Calculations with PET-OMat-S in UPET show at which biaxial strain in the (11-20) plane the mean nearest-neighbour distance of In7As6P (R3) comes to 2.653 Å, within 0.002 Å. Only the settings -1.5, 0, +1.5 and +3 % are available for runs.

The first run, at 0 %, gives 2.647 Å.

The current result is too low. Because stretching a crystal usually moves its atoms apart, the search turned to +3 %, which gave 2.668 Å.

The last two runs suggest, on a straight line, about +0.9 %. So the next run is at +1.5 %, the nearest setting. It gives 2.658 Å.

The search stops here with no match. The results for 0 % and +1.5 % enclose the target of 2.653 Å, but neither is close enough. Of the two, +1.5 % is closer, with 2.658 Å. A linear estimate puts the target at about +0.8 %.